Target: a density of 5.75 g/cm³ for AlGa5N6 (Cm), within 0.01 g/cm³. Calculations with PET-MAD-S 1.6 in UPET 0.3.1 search over pressure. Runs can be made at 0, 2.5, 5 and 7.5 GPa and at no other settings.

Run one: 0 GPa, with 5.67 g/cm³. So far the result is too low, and pressure raises the density. The search therefore moves to 5 GPa: 5.81 g/cm³. A straight line through the last two runs reaches the target at about 2.9 GPa. The nearest available setting, 2.5 GPa, gives 5.75 g/cm³. The result lies within tolerance, and the search is complete after three runs.